### Searching films that contain fluorine for a target ionisation energy

I ask which of 12 films that contain fluorine has an ionisation energy of 8.057 eV, within 0.100 eV, and calculate the ionisation energy one candidate at a time with PBEsol in GPAW.

I start from the band gap values of the candidates, known from earlier calculations and collected in the following table.

| candidate | crystal structure | film | band gap (eV) |
|---|---|---|---|
| Cs2SiF6(110) | Fm-3m | 12.5 Å | 6.56 |
| SrZnAsF(100) | P4/nmm | 6.1 Å | 0.52 |
| KNaF2(11-20) | R-3m | 8.7 Å | 4.84 |
| ZrNF(110) | half-Heusler | 7.3 Å | 3.25 |
| CaF2(001) | Pnma | 7.0 Å | 6.84 |
| BaClF(100) | P4/nmm | 4.3 Å | 5.63 |
| LuF3(10-10) | P-3m1 | 6.7 Å | 6.57 |
| NaF(110) | rock salt | 16.4 Å | 5.01 |
| Zn3Cd2F10(001) | – | 8 Å, Cd at the surface | 2.75 |
| CaHfO2F2(11-20) | R3m | 5.5 Å | 4.60 |
| NaBF4(001) | Cmcm | 13.7 Å | 7.71 |
| NaTlGeF6(110) | F-43m | 11.7 Å | 5.10 |

In earlier results for films that contain fluorine, candidates with a larger band gap mostly showed a higher ionisation energy. I choose the next candidate accordingly.

I start with SrZnAsF(100), whose ionisation energy comes out as 3.523 eV.

With the result below the target, I move to Cs2SiF6(110), whose band gap of 6.56 eV is larger. The calculation gives 7.822 eV.

A straight line through the last two results puts the target at a band gap of about 6.89 eV. Of the remaining candidates, CaF2(001) (6.84 eV) comes closest and gives 8.091 eV.

This crystal matches the target of 8.057 eV within the tolerance, so it is the one I was looking for. The search took three runs.